The aim is to find which of 11 germanium-doped crystals that contain nitrogen has a change in volume per atom of 5.476 %, to within 0.300 %. The change in volume per atom is calculated for one candidate at a time with MACE-MPA-0 in MACE.

Previously calculated values of the distance to the site's neighbours are as follows for each candidate.

| candidate | crystal structure | defect | mean distance to neighbours (Å) |
|---|---|---|---|
| Al3InN4 | P3m1 | Ge-doped, cell of 32 atoms | 1.922 |
| Mg2InPN4 | Pmn2_1 | Ge-doped, cell of 64 atoms | 1.946 |
| InN | zinc blende | Ge-doped, cell of 32 atoms | 1.923 |
| BN | wurtzite | Ge-doped, cell of 36 atoms | 1.763 |
| ScInN2 | P4/mmm | Ge-doped, cell of 32 atoms | 2.512 |
| AlB2N3 | I-4m2 | Ge-doped, cell of 30 atoms | 1.841 |
| MgTiIn2N4 | P-6m2 | Ge-doped, cell of 32 atoms | 1.912 |
| Sc2Al3InN6 | P31m | Ge-doped, cell of 36 atoms | 2.403 |
| AlGaPN | Pm | Ge-doped, cell of 32 atoms | 2.484 |
| SrSi6N8 | Imm2 | Ge-doped, cell of 30 atoms | 2.251 |
| AlGa2N3 | I-4m2 | Ge-doped, cell of 30 atoms | 2.276 |

For germanium-doped crystals that contain nitrogen, previous results suggest that the change in volume per atom is mostly larger when the distance to the site's neighbours is larger, and the candidates are chosen with this in mind. Starting with Ge-doped Al3InN4, the result is 0.890 %. As the result is too low, the search moves to a larger distance to the site's neighbours, choosing Ge-doped AlGa2N3 (2.276 Å). This gives 5.262 %. With this result the crystal sought has been found, and the search ends.